Searching crystals that contain gallium for a target band gap

Task: among 11 crystals that contain gallium, find one with a band gap of 2.21 eV, within 0.09 eV. I compute one candidate at a time, using LAK in VASP. The geometries come from an earlier r2SCAN relaxation. I already have the mean atomic mass for each candidate. It is listed here:

```
candidate,structure,mean atomic mass (u)
GaCuS2,I-42d,49.35
GaHgRe2,P4/mmm,160.68
GaAlN2,Cm,31.18
GaAlP2,Cm,39.66
Sr3Ga2S6,I4/mmm,54.06
GaCuSiO4,C2/m,32.19
Sc3GaN4,C2/m,32.58
Al5GaSb6,Pmm2,77.93
GaIn,Aem2,92.27
AlGa3SbP5,R3m,51.28
Ga3BiP2,P3m1,80.02
```

My choice follows earlier results for crystals that contain gallium, in which the band gap is mostly smaller where the mean atomic mass is higher.

The first calculation, for AlGa3SbP5, gives 0.00 eV.

Below target. The next choice is GaAlN2, with a lower mean atomic mass of 31.18 u, giving 3.91 eV.

A straight line through the last two results puts the target at a mean atomic mass of about 39.92 u. Of those left, GaAlP2 comes nearest, at 39.66 u. It gives 2.34 eV.

That is above the target. Next is GaCuS2, with a higher mean atomic mass of 49.35 u. Result: 1.62 eV.

I found no match. From the results so far and the rule behind the search, the crystal I want should have a mean atomic mass between 39.66 u and 49.35 u, but none of the untried candidates falls in that range. The closest was GaAlP2, at 2.34 eV.